In this example we search 11 films with (001) faces that contain sulfur for one with an ionisation energy of 5.9 eV, within 0.1 eV. Each candidate's ionisation energy is calculated in turn with HSE06 in VASP. A separate method, PBEsol, was used to relax the crystal structures before these calculations were run.

Earlier calculations give the band gap for every candidate, as shown here.

```
candidate,crystal structure,film,band gap (eV)
Zr3S2O4(001),–,"8 Å, S at the surface",2.5
EuPb2S3(001),–,"9 Å, Pb at the surface",0.9
Ti2SO3(001),–,"9 Å, S at the surface",3.2
CdS(001),rock salt,10.8 Å,1.3
SnS2(001),Fd-3m,7.8 Å,1.9
TaCuS3(001),Pnma,17.5 Å,1.2
Zn3W3S4O8(001),–,"7 Å, S at the surface",2.8
Ti3S2O4(001),–,"7 Å, S at the surface",2.1
PtSnS(001),P2_13,12.2 Å,0.4
PbS(001),rock salt,14.8 Å,1.2
Hf3S2O4(001),–,"8 Å, S at the surface",2.6
```

In earlier results for films with (001) faces that contain sulfur, the band gap and the ionisation energy mostly rise together, with a larger band gap going with a higher ionisation energy. This tells us which candidate to pick.

1. We begin with Zn3W3S4O8(001), which gives an ionisation energy of 7.5 eV.
2. That is too high, so we pick a crystal with a smaller band gap: Ti3S2O4(001), whose band gap is 2.1 eV. It gives 7.5 eV.
3. Since the value is too high, we look for a smaller band gap. PbS(001) has 1.2 eV, and its result is 4.6 eV.
4. If we draw a straight line through the last two results, the target falls at a band gap of roughly 1.6 eV. The closest remaining candidate is SnS2(001) (1.9 eV), which gives 6.6 eV.
5. Too high. Following the rule of thumb, we move to a smaller band gap and try CdS(001) (1.3 eV), which gives 5.7 eV.

Here the search finishes, and it has not turned up the crystal we wanted. Based on our results and on the rule used to choose candidates, a band gap between 1.3 eV and 1.9 eV would be expected, but none of the candidates still untried has one. Of everything we computed, CdS(001)'s value of 5.7 eV was the closest.